At which pressure does the mean nearest-neighbour distance of MgAgAuSn (F-43m) come to 2.907 Å, within 0.002 Å? This was determined from r2SCAN calculations in VASP. Runs can only be performed at the following settings: 0, 1.5, 3 and 4.5 GPa.

The first run, at 0 GPa, gives 2.924 Å. The value so far is too high. Since pressure usually brings the atoms closer together, the next run uses 1.5 GPa, which gives 2.907 Å. The target of 2.907 Å is thus met within tolerance, and the search stops here.